I looked for the pressure at which the lattice parameter c of Ni2Si (P6_3/mmc) hits 4.90 Å (tolerance 0.01 Å), using PET-OMat-S in UPET. Runs are only available at 0, 5, 10 and 15 GPa.

First run at 15 GPa, result 4.86 Å. The value is too low, and since pressure usually shortens the lattice parameters, the next run uses 5 GPa. It gives 4.95 Å.

A linear estimate from the last two runs points to about 10.6 GPa, so I ran the nearest setting, 10 GPa: 4.90 Å. That is within the tolerance, so the search stops here.